## Data on InN (rock salt): biaxial strain in the (001) plane and the resulting density

The question is which biaxial strain in the (001) plane gives InN (rock salt) a density of 8.701 g/cm³, within 0.010 g/cm³. It is answered by calculations with PBEsol, carried out in GPAW. Calculations are available only at the following settings: -2.25, -1.5, -0.75 and 0 %.

At 0 %, the first run yields 8.560 g/cm³.

The next run uses -1.5 % and gives 8.705 g/cm³. This choice follows from the value so far being too low, since stretching a crystal usually lowers its density.

This value is acceptable, being within the tolerance, and the search concludes with two runs in all.